## Screening crystals that contain aluminium by minimum direct gap

The goal is a minimum direct gap of 1.46 eV, within 0.10 eV. There are 12 crystals that contain aluminium to choose from, and each is calculated with PBE in VASP only when needed. The crystal structures were relaxed beforehand with LDA, a different method from the one used for these values.

For every candidate, the mean atomic mass is already available:

```
candidate	mean atomic mass (u)
AlGaO3 (C2/m)	29
Sc3AlInN5 (R3m)	35
YScAlN3 (P3m1)	34
Al2CO (P-6m2)	20
Sc2AlInO6 (R3)	33
GaAlAs2 (Cm)	62
Al2InSb3 (P3m1)	89
Cs2Al2Br3F3 (R3m)	62
Sc2AlN3 (Cmcm)	26
GaAlSb2 (R3m)	85
NbAlPb2O6 (Pmm2)	63
AlGaSbAs (P3m1)	73
```

The choice is guided by earlier results for crystals that contain aluminium, where a smaller minimum direct gap is mostly found together with a higher mean atomic mass.

Starting with Al2InSb3, the result is 0.96 eV. With the value below the target, AlGaSbAs is chosen for its lower mean atomic mass of 73 u. It yields 0.41 eV. Moving to AlGaSbAs took the value away from the target. Since mean atomic mass does not tell the whole story, the search continues. With the value below the target, GaAlAs2 is chosen for its lower mean atomic mass of 62 u. It yields 1.06 eV. Too low. A lower mean atomic mass is needed, so YScAlN3 (34 u) is next, giving 1.42 eV. That is within the tolerance, so this crystal is the answer, found after four runs.